### Finding the strain along [0001] under uniaxial stress that gives BaAlGeH (P3m1) a chosen uniaxial stress

The goal is the strain along [0001] under uniaxial stress at which BaAlGeH (P3m1) has a uniaxial stress of −0.925 GPa, to within 0.090 GPa. Each run uses PBEsol in Quantum ESPRESSO. The choice of setting is limited to -1.6, -0.8, +0.8 and +1.6 %.

The first setting tried is −0.8 %. It yields −0.436 GPa. The result is too high, and more stretching needs more tensile stress. So −1.6 % is the next setting. It yields −0.873 GPa. Close enough to the target of −0.925 GPa. The search ends after two runs.